### Which of the crystals that contain silver has the wanted density

Question: which of 8 crystals that contain silver has a density of 17.299 g/cm³, within 0.400 g/cm³? The density is calculated with optB86b-vdW in VASP, one candidate at a time.

Known beforehand is the mean atomic mass of every candidate:

| candidate | mean atomic mass (u) |
|---|---|
| Ta2Cu3Ag (P3m1) | 110.07 |
| Zr2Cu3Ag (P3m1) | 80.16 |
| BaAg2As2 (I4/mmm) | 100.58 |
| Ag3As (Pmm2) | 99.63 |
| ScAg2 (I4/mmm) | 86.90 |
| AgIrW2 (Pmm2) | 166.94 |
| Cu3Ag (I4/mmm) | 74.63 |
| InAg3 (P-3m1) | 109.61 |

Earlier results for crystals that contain silver show that those with a higher mean atomic mass mostly have a higher density. This guides the choice.

1. For InAg3, the first candidate, the density is 9.694 g/cm³.
2. To raise the result, the next crystal has a higher mean atomic mass: AgIrW2, 166.94 u, giving 17.956 g/cm³.
3. Too high, so next a crystal with a lower mean atomic mass: Ta2Cu3Ag, at 110.07 u. It gives 12.120 g/cm³.

After three runs, the search ends without a match. The results so far and the rule that guided the search put the wanted mean atomic mass between 110.07 u and 166.94 u, but no untried candidate falls in that range. The closest result was that of AgIrW2, at 17.956 g/cm³.